The search covers 10 crystals that contain tin, looking for one with a maximum zone-centre phonon frequency without LO shift of 740.3 cm⁻¹, within 20.0 cm⁻¹. Each candidate is calculated separately with SevenNet-0 in SevenNet 0.13.0.

Earlier calculations supply one number per candidate, the volume per atom:

| candidate | volume per atom (Å³) |
|---|---|
| MgZnSn2O6 (R3) | 11.828 |
| ZrHf2SnO8 (Amm2) | 11.598 |
| Tl2SnPbF6 (P4/mmm) | 21.822 |
| Si2GeSnO8 (C2/m) | 9.531 |
| Mg2SiSnSb4 (I-4) | 33.617 |
| CuAu5Sn6 (P-3m1) | 23.058 |
| In2Au3Pd3Sn (P3m1) | 19.788 |
| SnSiO3 (R32) | 11.043 |
| CaSn2PbO6 (P4/mmm) | 13.710 |
| GeSnCO (R3m) | 15.500 |

A pattern from earlier results for crystals that contain tin helps here: those whose volume per atom is larger mostly have a maximum zone-centre phonon frequency without LO shift that is lower.

1. First up is Si2GeSnO8, which gives 846.7 cm⁻¹.
2. The value is above the target, so the next choice is MgZnSn2O6, with a larger volume per atom of 11.828 Å³, and it gives 584.8 cm⁻¹.
3. If the last two results are joined by a straight line, the target falls at a volume per atom of roughly 10.464 Å³. Of the remaining crystals, SnSiO3 (11.043 Å³) is nearest, and it yields 750.4 cm⁻¹.

That is close enough to the target to end the search, after three runs, with this crystal.